I sought the strain along [001] under uniaxial stress at which the mean nearest-neighbour distance of Ge5SnTe4Se2 (Cm) reaches 2.7583 Å within 0.0004 Å, using PET-OMat-S calculations in UPET. Calculations can be carried out only at the following settings: -2, -1, 0, +1 and +2 %.

I started the search at 0 %, which gave 2.7593 Å. The result is too high, but one point cannot show the direction of change, so I added a run at +1 %. This gave 2.7575 Å. No available setting reached the target. The neighbouring settings 0 % and +1 % gave results on either side of 2.7583 Å, but neither fell within the tolerance. The closer of the two was +1 %, with 2.7575 Å, and a linear interpolation between them places the target at about +0.6 %.